The study searches 11 crystals of two elements for one with a maximum zone-centre phonon frequency without LO shift of 167.57 cm⁻¹, within 30.00 cm⁻¹. We compute the maximum zone-centre phonon frequency without LO shift for one candidate after another, using LDA in SIESTA 5.4.2.

For every candidate, we know the mean atomic mass in advance, as the table shows.

```
candidate   structure  mean atomic mass (u)
NaN3             R-3m                 16.25
Au3Sn      Cu3Au type                177.41
AgMo          WC type                101.91
BSb             P-6m2                 66.28
AgF         CsCl type                 63.43
ZrSi             Cmmm                 59.65
GeO2         P4_2/mnm                 34.88
CuPd        CsCl type                 84.98
SrSe2          I4/mmm                 81.85
RhO2           rutile                 44.97
PdF2           rutile                 48.14
```

The search draws on earlier results for crystals of two elements, in which the maximum zone-centre phonon frequency without LO shift is mostly lower where the mean atomic mass is higher. We begin with BSb, which gives 733.96 cm⁻¹. Since the value lies above the target, we choose a higher mean atomic mass and calculate AgMo (101.91 u), which gives 217.67 cm⁻¹. The result exceeds the target. We therefore pick Au3Sn, whose mean atomic mass is higher at 177.41 u, and obtain 153.02 cm⁻¹. That matches the target of 167.57 cm⁻¹, and the search stops after three runs.